The substitution energy of point defects in crystals that contain silicon: a search for a target value

Calculations with PBEsol in VASP are used to identify which of 15 point defects in crystals that contain silicon reaches a substitution energy of 7.43 eV, within 0.20 eV, by taking the candidates one at a time.

Before the search begins, it helps to recall the change in volume per atom of each candidate, which earlier calculations have already provided. These values are given in the following table.

| candidate | crystal structure | defect | change in volume (%) |
|---|---|---|---|
| Si4GeC3 | Amm2 | P-doped, cell of 32 atoms | −1.233 |
| TiSi4C5 | R3m | Sb-doped, cell of 40 atoms | 2.285 |
| FePdSi4 | R-3m | Ag-doped, cell of 24 atoms | 1.227 |
| Ba3Si4 | P4_2/mnm | La-doped, cell of 28 atoms | −2.600 |
| Si3GeC2 | Cm | P-doped, cell of 24 atoms | −0.289 |
| LaRuSi | P4/nmm | Ni-doped, cell of 24 atoms | −1.165 |
| Si3Ge3N8 | C2 | C-doped, cell of 28 atoms | 1.151 |
| CoSi2 | I4/mmm | Ge-doped, +1% biaxial strain in the (001) plane, cell of 24 atoms | 0.610 |
| CoNi3Si8 | Cmmm | Cu-doped, cell of 24 atoms | 1.737 |
| Ti2Pd3Si2 | R3m | Hf-doped, cell of 28 atoms | 1.060 |
| Na2CdSiO4 | C222_1 | In-doped, cell of 32 atoms | 3.247 |
| ZrSiS | P4/nmm | Hf-doped, −2.4% biaxial strain in the (001) plane, cell of 24 atoms | −0.239 |
| TiPdSi2 | Pmn2_1 | Al-doped, cell of 32 atoms | 0.365 |
| SiSn2C | P-4m2 | Bi-doped, cell of 32 atoms | 1.234 |
| Nb5Si3 | I4/mcm | Zn-doped, cell of 32 atoms | 0.320 |

In earlier results for point defects in crystals that contain silicon, a larger change in volume per atom has mostly been accompanied by a higher substitution energy. We use this trend to decide which of the candidates to examine.

For the first candidate, Zn-doped Nb5Si3, the substitution energy is found to be 1.67 eV.

Because the last value is too low, the next candidate should have a larger change in volume per atom. In-doped Na2CdSiO4, at 3.247 %, is chosen and yields 7.53 eV.

With that, the search is over, since this crystal matches the target within the tolerance after two runs.